## Tuning the minimum direct gap of Ge3N4 (P31c) by biaxial strain in the (0001) plane

The minimum direct gap of Ge3N4 (P31c) should reach 2.461 eV within 0.030 eV. The biaxial strain in the (0001) plane is varied to find the point. Method: PBEsol, program: CP2K. Relaxation of the structures preceded these runs and used PBE. The choice is limited to -2.4, -1.6, -0.8 and 0 %. Runs at other settings are not possible.

Starting point: 0 %. Result: 2.067 eV. An extreme setting was used for the first run. The value it gave was too low. The search can only move one way from there. −0.8 % came next. It gave 2.247 eV.

By a straight line through the last two results, the target lies near −1.75 %. −1.6 % is the closest setting available. It yields 2.406 eV. Not far enough yet. Going on to −2.4 % gives 2.546 eV. Result: no available setting fits. The target of 2.461 eV falls between −2.4 % and −1.6 %. Neither result is within the tolerance. Best result: −1.6 %, with 2.406 eV. A straight line between the two would hit the target near −1.91 %.